Which of 10 crystals that contain arsenic has a density of 3.649 g/cm³, within 0.200 g/cm³? We calculated the density with PBE+D3(BJ) in GPAW, one candidate at a time. The known values of the mean atomic mass for the candidates are given in the following table.

| candidate | mean atomic mass (u) |
|---|---|
| TaAsBr (R3m) | 111.93 |
| PdAs2 (I4/mmm) | 85.42 |
| AsPN2F4 (Cm) | 26.24 |
| Ga3AsP2 (Imm2) | 57.67 |
| AlAs (zinc blende) | 50.95 |
| AlB3As4 (P-6m2) | 44.89 |
| TaAsCl8 (P2) | 53.95 |
| Al2GaAs3 (P3m1) | 58.08 |
| Mg2AsI (R3m) | 62.61 |
| AlGaBAs3 (P6_3mc) | 55.38 |

For crystals that contain arsenic, earlier results indicate that the density is mostly higher where the mean atomic mass is higher. The search made use of this relation.

The calculation for Al2GaAs3, taken first, gives 4.205 g/cm³. To lower the result, we selected a crystal with a lower mean atomic mass: AlAs, at 50.95 u. Its calculation yields 3.708 g/cm³. With the tolerance met, this crystal is identified as the one sought.